## Matching the mean nearest-neighbour distance of ZnHgS2 (P3m1) to a target through the pressure

We searched for the pressure that brings the mean nearest-neighbour distance of ZnHgS2 (P3m1) to 2.3722 Å within 0.0010 Å, using Stillinger-Weber in LAMMPS 22 Jul 2025. The possible settings are 0, 1, 2 and 3 GPa, and no others.

First result: 2.3874 Å, at 0 GPa. So far the result is too high, and pressure usually brings the atoms closer together. The search therefore moves to 1 GPa, with 2.3796 Å. A linear estimate from the last two runs puts the target at about 1.9 GPa, so we run the closest setting, 2 GPa, and get 2.3724 Å. This lies close enough to the target of 2.3722 Å, and the search is complete after three runs.